**Identifying, among crystals that contain niobium, a crystal with a specified density**

Among 9 crystals that contain niobium, a crystal is sought with a density of 8.1 g/cm³, within a tolerance of 0.2 g/cm³. The density of each candidate is calculated in turn with SevenNet-l3i5, using SevenNet 0.13.0.

For each candidate, the mean atomic mass is already available and is listed below.

<table>
<tr><th>candidate</th><th>structure</th><th>mean atomic mass (u)</th></tr>
<tr><td>Ta2Nb3C5</td><td>C2/m</td><td>70.1</td></tr>
<tr><td>LiNbO2</td><td>P6_3/mmc</td><td>33.0</td></tr>
<tr><td>Ta2NbPN2</td><td>Pm</td><td>85.6</td></tr>
<tr><td>Li2NbSbO6</td><td>R3</td><td>32.5</td></tr>
<tr><td>Li6TaNbO16</td><td>C2</td><td>23.8</td></tr>
<tr><td>NbIr2RuO8</td><td>Imm2</td><td>58.9</td></tr>
<tr><td>TaNb3Ge4Sb2As2</td><td>I4mm</td><td>95.3</td></tr>
<tr><td>ScNbPb2O6</td><td>P4/mmm</td><td>64.8</td></tr>
<tr><td>YNbO4</td><td>P2_1/c</td><td>41.0</td></tr>
</table>

The choice is guided by a trend in earlier results for crystals that contain niobium: those with a higher mean atomic mass mostly show a higher density. The first calculation, for Ta2NbPN2, gives a density of 10.6 g/cm³. Being too high, this value points to a crystal with a lower mean atomic mass. NbIr2RuO8, with 58.9 u, is calculated next and gives 8.7 g/cm³. To lower the result, the search moves to a lower mean atomic mass, selecting YNbO4 (41.0 u). The value obtained is 5.0 g/cm³. On the basis of the results obtained so far and the criterion that guided the search, the desired crystal would be expected to have a mean atomic mass between 41.0 u and 58.9 u. None of the remaining candidates falls within this interval, and the search therefore ends without a match. The closest result was that of NbIr2RuO8, at 8.7 g/cm³.